**ZnS (P3m1): the strain along [0001] under uniaxial stress that gives a chosen volume per atom**

Calculations with SevenNet-0 in SevenNet 0.13.0 are used to find the strain along [0001] under uniaxial stress that brings the volume per atom of ZnS (P3m1) to 20.12 Å³, within 0.02 Å³. Calculations can be done at -3.6, -2.4, -1.2 and 0 % and at no other setting.

The first run, at 0 %, gives 20.25 Å³. It is known that stretching a crystal usually gives it more volume. With the current value too high, the search continues at -2.4 %, which yields 20.01 Å³.

The last two runs, joined by a straight line, point to about -1.3 %. At -1.2 %, the nearest setting available, the result is 20.13 Å³. The result lies close enough to 20.12 Å³, so the search stops after three runs.